Which pressure gives Na4SrTe2F2 (P4/mmm) the lattice parameter c we want?

Here the task is to tune the pressure until the lattice parameter c of Na4SrTe2F2 (P4/mmm) is 12.56 Å, within 0.20 Å. The runs are done with r2SCAN+D3(BJ) in VASP 6.6.1. In this exercise, calculations are limited to 0, 1, 2 and 4 GPa.

At 0 GPa, the first calculation gives 13.21 Å. We move to 2 GPa, since the value so far is too high and pressure usually shortens the lattice parameters. This run gives 11.46 Å. The linear estimate from the last two runs is about 0.7 GPa. Of the available settings, 1 GPa is nearest. It gives 12.02 Å. The target of 12.56 Å sits between the results for 0 GPa and 1 GPa, but no setting lies between these two, and neither result is within the tolerance. The closest is 1 GPa, with 12.02 Å. A straight line through both results hits the target at about 0.5 GPa.

To keep track, every run mentioned above is listed here in the order in which it was made.

| pressure (GPa) | c (Å) |
|---|---|
| 0 | 13.21 |
| 2 | 11.46 |
| 1 | 12.02 |